This search looks for a crystal with a maximum zone-centre phonon frequency without LO shift of 746.6 cm⁻¹, within 10.0 cm⁻¹, among 9 crystals that contain oxygen. Each candidate in turn gets an LDA calculation in CP2K.

Earlier calculations give the mean nearest-neighbour distance of each candidate, as listed below.

| candidate | structure | mean nearest-neighbour distance (Å) |
|---|---|---|
| CdAl2O4 | spinel | 1.9488 |
| SnPbO3 | P4mm | 2.0989 |
| FeO | rock salt | 2.0963 |
| B3SbO6 | C2 | 1.4318 |
| HgO2 | Pa-3 | 1.7549 |
| GeSnO3 | Amm2 | 1.9377 |
| Zr2N2O | I4/mmm | 2.0202 |
| Zn2Sn3O5 | I4/mmm | 2.0565 |
| ZrTiSn2O6 | P4mm | 2.0141 |

The search draws on earlier results for crystals that contain oxygen, which show that a larger mean nearest-neighbour distance mostly comes with a lower maximum zone-centre phonon frequency without LO shift.

First, we calculate Zn2Sn3O5 and obtain 566.5 cm⁻¹. Too low, so we turn to GeSnO3, whose mean nearest-neighbour distance of 1.9377 Å is smaller. It gives 706.6 cm⁻¹. Since the value is too low, the next choice is HgO2, with a smaller mean nearest-neighbour distance of 1.7549 Å. The calculation returns 795.8 cm⁻¹. No untried candidate has mean nearest-neighbour distance between 1.7549 Å and 1.9377 Å, which is where the results and the search rule place the wanted crystal. The search therefore ends here. The closest value comes from GeSnO3, with 706.6 cm⁻¹.